**Search over pressure for a target effective hole mass of HfSi2GeO8 (Imm2)**

Using AM05 in SIESTA 5.4.2, I searched for the pressure at which HfSi2GeO8 (Imm2) has an effective hole mass of 1.519 mₑ, within 0.005 mₑ. The structures used here were relaxed beforehand with PBEsol. Calculations are possible at 0, 5, 10 and 20 GPa only, and at no other setting.

The first run, at 0 GPa, gives 1.592 mₑ. The first run was at an extreme setting and gave a value that was too high. Only settings on one side of it remain, so I continued with 5 GPa, which gives 1.538 mₑ. Not yet far enough, though in the right direction. At 10 GPa the result is 1.519 mₑ. With 1.519 mₑ at 10 GPa, the target is met after three runs.

For reference, I give every run in the table below, in the order of calculation.

\begin{tabular}{lr}
\hline
pressure (GPa) & hole mass (mₑ) \\
\hline
0 & 1.592 \\
5 & 1.538 \\
10 & 1.519 \\
\hline
\end{tabular}